For KNbO3 (cubic perovskite), the strain along [111] under uniaxial stress giving a minimum direct gap of 2.137 eV (within 0.005 eV) is determined by rev-vdW-DF2 calculations in CP2K 2026.2. Runs can be made at -2.4, -1.6, -0.8 and 0 % and at no other settings.

We start at −1.6 % and obtain 2.063 eV. Too low, and the direction is not yet known. A probe at −0.8 % gives 2.100 eV. By linear estimate from the last two runs, the target lies at about 0.00 %. The run at 0 %, the nearest setting available, gives 2.134 eV. This is within tolerance of the target, 2.137 eV, and the search ends after three runs.